**In4SbAs3 (P3m1): determination of the biaxial strain in the (0001) plane required for a specified volume per atom**

We require the biaxial strain in the (0001) plane that brings the volume per atom of In4SbAs3 (P3m1) to 29.122 Å³ (tolerance 0.050 Å³). Runs were made with tblite at the GFN1-xTB level. The settings that can be calculated are -1.6, -0.8, 0, +0.8 and +1.6 %. Values in between cannot be run.

The first run, at −0.8 %, gives 29.384 Å³. The result stands too high, and stretching a crystal usually gives it more volume. On that basis −1.6 % is chosen next and gives 29.108 Å³. The value falls within tolerance, which concludes the search after two runs.